## The biaxial strain in the (010) plane at which TiTaNb2O8 (Pm) reaches the mean nearest-neighbour distance I was after

At which biaxial strain in the (010) plane does the mean nearest-neighbour distance of TiTaNb2O8 (Pm) come to 1.9910 Å, within 0.0005 Å? I tried to answer this with PBE calculations in VASP 6.6.1. Only the following settings could be computed: 0, +1.2, +2.4 and +3.6 %.

At 0 %, the result is 1.9923 Å. At the edge of the available range, the first setting gives a value above the target. The search is thus restricted to one side. Setting +2.4 % is tried next and yields 1.9899 Å. A straight line through the last two runs reaches the target at about +1.3 %. The nearest setting available is +1.2 %, and it gives 1.9911 Å. This falls within the tolerance, and I stopped there.

I have gathered all of these runs in the table that follows, listed in the order I ran them.

\begin{tabular}{lr}
\hline
strain (\%) & mean nearest-neighbour distance (Å) \\
\hline
0 & 1.9923 \\
2.4 & 1.9899 \\
1.2 & 1.9911 \\
\hline
\end{tabular}